**Finding the pressure that gives AlAs (zinc blende) a target band gap**

We look for the pressure at which AlAs (zinc blende) has a band gap of 2.517 eV, within 0.010 eV, using GLLB-SC calculations in GPAW. Each crystal structure had been relaxed with PBE beforehand. Calculations are available only at the following settings: 0, 2, 4 and 6 GPa.

The first run, at 0 GPa, gives 2.588 eV.

Starting at an extreme setting gave a value above the target. The remaining candidates therefore all lie on one side, and 2 GPa is tried next. The result is 2.517 eV. That falls within the tolerance, which ends the search. It took two runs in total.